Here we search 10 crystals of space group Pm-3m for an elastic constant C11 of 139.67 GPa, allowing 10.00 GPa. The calculations use AM05 in VASP 6.6.1 and treat one candidate at a time. The table below summarizes the mean nearest-neighbour distance of each candidate, taken from earlier calculations.

```
candidate  mean nearest-neighbour distance (Å)
Bi                                       3.228
LaB6                                     1.846
YB6                                      1.817
BaB6                                     1.934
CaB6                                     1.863
Sn                                       3.035
Sb                                       3.062
La3SnO                                   2.703
TaV3C4                                   2.110
La3ZrO                                   2.712
```

The choice is guided by what earlier results show for crystals of space group Pm-3m. Within this group, a larger mean nearest-neighbour distance mostly comes with a lower elastic constant C11.

Our starting candidate is Sn. Its elastic constant C11 turns out to be 126.10 GPa.

Since the value is too low, the next candidate should have a smaller mean nearest-neighbour distance. We take La3ZrO, with 2.712 Å, which gives 102.92 GPa.

This result for La3ZrO lies further from the target, which the rule of thumb did not predict. So the mean nearest-neighbour distance is only part of the picture, and we carry on. We are below the target, and a crystal with a smaller mean nearest-neighbour distance comes next: La3SnO, at 2.703 Å. Its result is 135.37 GPa.

That matches the target of 139.67 GPa, so this is the crystal we wanted, and the search is complete after three runs.